Using VASP 6.6.1 with PBE, candidates among 10 crystals that contain scandium are calculated one by one until one has a density of 6.27 g/cm³, within 0.08 g/cm³.

Listed below is the mean atomic mass of every candidate, known in advance.

| candidate | structure | mean atomic mass (u) |
|---|---|---|
| Sc2CN | P4/mmm | 29 |
| YSc3In3N7 | I4mm | 48 |
| Y4Sc2AlInN8 | P1 | 44 |
| Sc2AsPO8 | I-4m2 | 27 |
| ScInO3 | I4/mcm | 42 |
| SrSc2SnO6 | R3 | 39 |
| Sc2Ge2O7 | C2/c | 32 |
| YScAlN3 | Pmmm | 34 |
| ScAlInN3 | C2/m | 38 |
| LuScAlGaO6 | Cm | 41 |

Earlier results for crystals that contain scandium show that those with a higher mean atomic mass mostly have a higher density. This guides the choice. First candidate: YScAlN3, with a density of 4.76 g/cm³. The result lies below the target. The next candidate therefore has a higher mean atomic mass: YSc3In3N7, at 48 u, which gives 6.23 g/cm³. That matches. Search done after two runs.